I looked among 13 crystals that contain zinc for a band gap of 0.52 eV, within 0.07 eV. The band gap was calculated for one candidate after another, with PW91 in GPAW. All calculations start from structures that I relaxed earlier with PBEsol. I already had the mean atomic mass for each candidate, as given below.

| candidate | structure | mean atomic mass (u) |
|---|---|---|
| ZnHgSe2 | P3m1 | 106 |
| ZnCd2Te3 | P3m1 | 112 |
| CaZnCd2O4 | P3m1 | 49 |
| Zn3Al2GaIn3O12 | Cm | 41 |
| Zn2FeW | P4/mmm | 93 |
| MgZnTeSe | R3m | 74 |
| Zn3SeS2 | R3 | 57 |
| Sr2ZnN2 | I4/mmm | 54 |
| TiZn | R-3m | 57 |
| ZnO | rock salt | 41 |
| ZnAlInO4 | R3m | 39 |
| Mg5Zn5AgAu | Pm | 63 |
| Zn4SeS3 | Cm | 55 |

For crystals that contain zinc, earlier results indicate that a higher mean atomic mass mostly goes with a smaller value of band gap, and I chose the candidates with this in mind. My first calculation was for Zn2FeW. The result is 0.00 eV. Too low, so I looked for a lower mean atomic mass and took Mg5Zn5AgAu (63 u). The result is 0.00 eV. Since the result is too low, the next candidate has a lower mean atomic mass. I chose CaZnCd2O4 (49 u), which gives 0.50 eV. This crystal meets the target of 0.52 eV, and I ended the search here.